The question was which of 16 films that contain aluminium has a work function of 3.928 eV, within 0.050 eV. The work function was calculated with PBEsol in CP2K 2026.2, for one candidate at a time. The table below gives the mean nearest-neighbour distance for each candidate, as obtained in earlier calculations.

```
candidate         crystal structure                     film  mean nearest-neighbour distance (Å)
TiAl3(100)                   I4/mmm                    3.8 Å                               2.6935
LiAlBr4(100)                   Cmmm                    4.2 Å                               2.5590
Al3In(100)                   I4/mmm                    8.4 Å                               2.9571
LaYAl4Ge4(11-20)                  –    8 Å, Y at the surface                               2.6517
Al4CuRh(001)                      –  13 Å, Rh at the surface                               2.5521
Al2Cu(001)                        –  13 Å, Cu at the surface                               2.6009
LuAl3(0001)                P6_3/mmc                    6.9 Å                               2.8003
Al3Co(110)                   P4/mmm                    7.8 Å                               2.4970
AlAs(001)                 rock salt                   10.5 Å                               2.5753
Al5Ag(100)                     C2/m                   14.1 Å                               2.8295
LaAl2Ge2(11-20)                   –   8 Å, La at the surface                               2.6576
Al4NiCu(001)                      –  13 Å, Ni at the surface                               2.5285
Al2NiCu(110)                 P4/mmm                    6.1 Å                               2.4712
Ti2AlGa(110)                   Pmmm                    4.6 Å                               2.7229
AlPt(110)                 CsCl type                   10.8 Å                               2.5935
TaAlRu2(110)                 P4/mmm                    4.4 Å                               2.5576
```

Among films that contain aluminium, earlier results indicate that the work function is mostly smaller where the mean nearest-neighbour distance is larger. This served as a guide in the search. A value of 4.837 eV was obtained for AlPt(110), the first candidate. Too high a result was obtained, and the next candidate, LuAl3(0001), was picked for its larger mean nearest-neighbour distance of 2.8003 Å. Its result is 3.910 eV. This crystal is therefore the one that was looked for, and the search was ended there.